## Searching among carbon interstitials for a given defect formation energy

Our task is to find, among 11 carbon interstitials, a crystal whose defect formation energy equals 3.94 eV within 0.20 eV. Calculations with PET-OMat-S in UPET are carried out for one candidate at a time.

Earlier work has established the maximum shift of a host atom of all candidates. The values are as follows.

| candidate | crystal structure | defect | max. shift of a host atom (Å) |
|---|---|---|---|
| TaMoN2 | P-3m1 | C interstitial, cell of 37 atoms | 0.935 |
| CoNi3Si8 | Pmmm | C interstitial, cell of 25 atoms | 0.604 |
| Hf | fcc | C interstitial, cell of 28 atoms | 0.052 |
| Ti3WC4 | R-3m | C interstitial, cell of 33 atoms | 0.466 |
| CoNiSi4 | P4/mmm | C interstitial, cell of 25 atoms | 0.365 |
| Ni3Pt | Cu3Au type | C interstitial, cell of 33 atoms | 0.060 |
| SiC | P3m1 | C interstitial, cell of 41 atoms | 0.639 |
| Co23B6 | Fm-3m | C interstitial, cell of 30 atoms | 0.454 |
| Hf4CN3 | I4/mmm | C interstitial, cell of 33 atoms | 1.403 |
| CuAgRu | I4mm | C interstitial, cell of 28 atoms | 0.251 |
| TaWMoN3 | R3 | C interstitial, cell of 25 atoms | 0.649 |

The choice is guided by a tendency seen in earlier results for carbon interstitials: a larger maximum shift of a host atom mostly goes with a higher defect formation energy. The first candidate is the C interstitial in Hf. Its defect formation energy comes out as −2.16 eV. The result falls short of the target. We therefore turn to the C interstitial in Hf4CN3, whose maximum shift of a host atom is larger at 1.403 Å, and obtain 4.45 eV. Since the value is too high, the next candidate should have a smaller maximum shift of a host atom. We choose the C interstitial in TaMoN2 (0.935 Å), which gives 4.23 eV. A linear estimate from the last two results places the target near a maximum shift of a host atom of 0.318 Å. The closest remaining candidate is the C interstitial in CoNiSi4, with 0.365 Å. It yields 3.80 eV. This meets the requirement, and the search is complete after four runs.